The aim is to find the share of Se replaced by Te at which the band gap of Cd4SeS3 (P3m1) reaches 0.808 eV, to within 0.040 eV. This is answered with PBEsol calculations in SIESTA. The crystal structures were relaxed beforehand with r2SCAN, a different method from the one used for the values here. The available runs are restricted to 0, 33.3, 66.7 and 100 %.

A first calculation at 66.7 % returns 0.232 eV. The value is too low. With only one point there is no indication of direction, so a second run follows at 100 %, giving 0.000 eV.

That moved away from the target, so the search turns round to 33.3 %, giving 0.540 eV. On a linear estimate from the two most recent runs, the target lies near 0 %. A run at 0 %, the nearest available setting, gives 0.803 eV. This falls within tolerance, so the search is complete after four runs.